**Adjusting strain along [0001] under uniaxial stress to reach a set mean nearest-neighbour distance for Al4InP5 (R3m)**

Task: find the strain along [0001] under uniaxial stress at which the mean nearest-neighbour distance of Al4InP5 (R3m) reaches 2.3845 Å, within 0.0010 Å. Calculations use PBE in VASP. No settings other than -3, -2, -1 and 0 % can be run.

A first run at -2 % gives a value of 2.3750 Å.

Status: the value is too low. It is known that stretching a crystal usually moves its atoms apart. Setting 0 % lies on the side this indicates, and its result is 2.3948 Å.

A straight line through the last two runs reaches the target at about -1.0 %. The nearest available setting, -1 %, gives 2.3846 Å.

This is within tolerance of the target, and the search ends.